## Finding the biaxial strain in the (001) plane that gives PdPtSi2 (Pmn2_1) a wanted mean nearest-neighbour distance

Using PET-OMAD-S in UPET 0.3.1, the mean nearest-neighbour distance of PdPtSi2 (Pmn2_1) is calculated at several values of the biaxial strain in the (001) plane until it comes to 2.4308 Å, within 0.0007 Å. The calculations are limited to 0, +1, +2 and +3 %, and no other settings are possible.

At 0 % the result is 2.4230 Å.

Current value: too low. Because stretching a crystal usually moves its atoms apart, the search moves toward +1 %. Result: 2.4255 Å.

From the last two results, a straight line meets the target at roughly +3.1 %. The run at +3 %, the closest available, gives 2.4327 Å.

The target lies between the results at +1 % and +3 %, so the next run is at +2 %, between them. It gives 2.4292 Å.

The best that the available settings offer is +2 %, with 2.4292 Å, and that is still outside the tolerance. The target 2.4308 Å lies between the results for the neighbouring settings +2 % and +3 %. A straight line through those two results crosses the target at about +2.5 %.